Which biaxial strain in the (0001) plane gives the wanted strain normal to the plane for Mg (hcp)

At which biaxial strain in the (0001) plane does the strain normal to the plane of Mg (hcp) equal −0.7 %, within 0.2 %? Calculations with PBEsol in SIESTA 5.4.2 settle it. Only -3, -1.5, +1.5 and +3 % can be used. Other settings are not available for runs.

The search starts at +3 %. The result is −1.5 %.

The value so far is too low. It is known that a crystal that is stretched in a plane usually gets thinner across it. The next setting is therefore −1.5 %. It gives 1.5 %.

A linear estimate from the last two runs points to about +1.8 %. The closest setting that can be used is +1.5 %. The result there is −0.6 %.

That is close enough to −0.7 %. No further runs are needed.

The following table gathers every run from the text. Each appears in the order it was made.

```
strain (%),normal strain (%)
3,-1.5
-1.5,1.5
1.5,-0.6
```